Pressure as a control on the density of ZrTiGe2O6 (P4/mmm)

Goal: a density of 4.85 g/cm³ for ZrTiGe2O6 (P4/mmm), within 0.01 g/cm³, by choice of pressure. The runs are done with SevenNet-0 in SevenNet. The calculations can be set up for the following settings and no others: 0, 2, 4, 6 and 8 GPa.

Starting at 8 GPa gives 5.04 g/cm³. So far the result is too high. We know that pressure raises the density. This points to 6 GPa as the next setting, which gives 4.99 g/cm³. Fitting a straight line to the last two results puts the target near 0.4 GPa. The run at 0 GPa, the nearest setting, gives 4.83 g/cm³. The target lies between the results at 0 GPa and 6 GPa, so the next run is at 4 GPa. It gives 4.94 g/cm³. We now know the answer lies between 0 GPa and 4 GPa. At 2 GPa the result is 4.89 g/cm³. The target of 4.85 g/cm³ falls between the results for 0 GPa and 2 GPa. These are neighbouring settings, and no setting between them is available. Neither result is close enough. The nearest is 0 GPa, with 4.83 g/cm³, and a straight line between the two results reaches the target at roughly 0.7 GPa.